The question is at which pressure the shortest interatomic distance of Mg3PbO (Pm-3m) reaches 2.228 Å, within 0.005 Å. It is answered by calculations with PBE in the unnamed plane-wave code. At settings other than -2, -1, 0, 0.3, 0.7, 1.5, 3, 5, 7.5 and 10 GPa, no runs could be done.

A first run is made at 0 GPa. It gives 2.217 Å.

The current result is too low, and pressure usually brings the atoms closer together. This fixes the side on which the next setting is chosen. At -1 GPa the calculation gives 2.229 Å.

The result 2.229 Å at -1 GPa lies within the tolerance. The search ends after two runs.